## Control of lattice parameter c in HfTi3N4 (P4/mmm) by share of N replaced by C

We determine, with PBE calculations in Quantum ESPRESSO 7.5, the share of N replaced by C that brings the lattice parameter c of HfTi3N4 (P4/mmm) to 8.6944 Å within 0.0010 Å. The available settings are limited to 0, 6.25, 12.5 and 25 %.

The first run, at 25 %, gives 8.7362 Å. Settings on only one side remain after the first run, at an extreme setting, returned a value that is too high. Running 6.25 % next gives 8.6939 Å. This run is within the tolerance, and the search concludes after two runs. By interpolation, the setting for exactly 8.6944 Å is about 6.47 %.